# Search over strain along [001] under uniaxial stress for a target volume per atom of InSb (zinc blende)

This search looks for the strain along [001] under uniaxial stress at which InSb (zinc blende) reaches a volume per atom of 35.853 Å³, within 0.020 Å³. I ran the calculations with PBE in GPAW 26.7.0. The available settings are limited to -2, -1, 0, +1 and +2 %, and I have no runs at any other value.

Starting point: 0 %, result 36.083 Å³.

At this point the result is too high. I know that stretching a crystal usually gives it more volume, so the next setting to try is -2 %. It gave 35.864 Å³.

The result lies within the tolerance of the target, so no further runs are needed.